### Screening crystals that contain lutetium by maximum zone-centre phonon frequency without LO shift

The question is which of 15 crystals that contain lutetium has a maximum zone-centre phonon frequency without LO shift of 599.5 cm⁻¹, to within 30.0 cm⁻¹. We answer it with PET-MAD-S 1.6 calculations in UPET, one candidate at a time. For every candidate, the mean atomic mass is already known and appears in the following table.

```
candidate	structure	mean atomic mass (u)
LuAgSb4O12	P-1	53.4
LuCuPF	R3m	72.1
LuSbN2F2	P-4m2	60.5
Lu6ZnSnC2	P4/mmm	125.8
Lu4Cu4Se7S	Imm2	96.2
LuYCuOs	F-43m	129.4
Lu4As3P	Pm-3m	119.5
LuNi2Si2	I4/mmm	69.7
NaLuS2	R-3m	65.5
LuMgCuAs2	P3m1	82.5
LuAgSeS	I4_1md	98.5
LuNb4AgO12	P-1	47.0
Lu2TlAg	Heusler	165.5
LuTe	rock salt	151.3
LuBi	rock salt	192.0
```

Earlier results for crystals that contain lutetium show that those with a higher mean atomic mass mostly have a lower maximum zone-centre phonon frequency without LO shift, and this trend guides the choice among the candidates. Starting with LuAgSb4O12, we find a maximum zone-centre phonon frequency without LO shift of 794.3 cm⁻¹. Being above the target, this points to a crystal with a higher mean atomic mass, and LuMgCuAs2, at 82.5 u, yields 309.2 cm⁻¹. A linear estimate from the last two points suggests a mean atomic mass near 65.1 u. The closest remaining candidate is NaLuS2, at 65.5 u, giving 289.8 cm⁻¹. With NaLuS2, the result moves the wrong way, against the rule of thumb. This means mean atomic mass does not account for everything, and we go on with the search. To bring the value up, we select LuSbN2F2, whose mean atomic mass of 60.5 u is lower, and obtain 604.8 cm⁻¹. This crystal therefore matches the target of 599.5 cm⁻¹, and the search stops after four runs.